**A target maximum gap near the Fermi level among boron-doped crystals**

Which of 12 boron-doped crystals reaches a maximum gap near the Fermi level of 2.01 eV, within 0.20 eV? To answer this, the maximum gap near the Fermi level is computed with PBEsol in Quantum ESPRESSO 7.5 for one candidate at a time. Earlier calculations already provide the distance to the site's neighbours for every candidate, and these values are collected in the following table.

| candidate | crystal structure | defect | mean distance to neighbours (Å) |
|---|---|---|---|
| HfGeO4 | Cmmm | B-doped, −0.8% biaxial strain in the (010) plane, cell of 24 atoms | 2.096 |
| Si2Ge3SnN8 | Imm2 | B-doped, cell of 28 atoms | 2.040 |
| Si | diamond | B-doped, cell of 32 atoms | 2.053 |
| ZnCdSe2 | P-4m2 | B-doped, cell of 32 atoms | 2.117 |
| SiCO4 | P1 | B-doped, cell of 24 atoms | 1.459 |
| Si3N4 | I-43d | B-doped, cell of 28 atoms | 1.602 |
| SiO2 | P3_221 | B-doped, cell of 27 atoms | 1.466 |
| HfSi2SnO8 | I-4m2 | B-doped, cell of 36 atoms | 1.493 |
| SiC | wurtzite | B-doped, cell of 48 atoms | 1.933 |
| Na2GeO3 | Cmc2_1 | B-doped, cell of 36 atoms | 1.486 |
| Si2GeN4 | I-42d | B-doped, cell of 28 atoms | 1.596 |
| ZnSiN2 | R3m | B-doped, cell of 28 atoms | 1.431 |

Earlier results for boron-doped crystals indicate that a larger distance to the site's neighbours mostly goes with a smaller maximum gap near the Fermi level, and the workflow uses this to choose among the candidates.

1. For B-doped SiO2, the first crystal calculated, the maximum gap near the Fermi level is 5.54 eV.
2. With the last result too high, B-doped Si2Ge3SnN8 is chosen next for its larger distance to the site's neighbours of 2.040 Å. Its calculation gives 1.53 eV.
3. A linear estimate based on the last two results points to a distance to the site's neighbours of about 1.971 Å, so B-doped SiC, whose distance to the site's neighbours of 1.933 Å is nearest among those left, is calculated next. It gives 1.90 eV.

Since the result lies within the tolerance around the target of 2.01 eV, this crystal is the one sought, and the search is complete.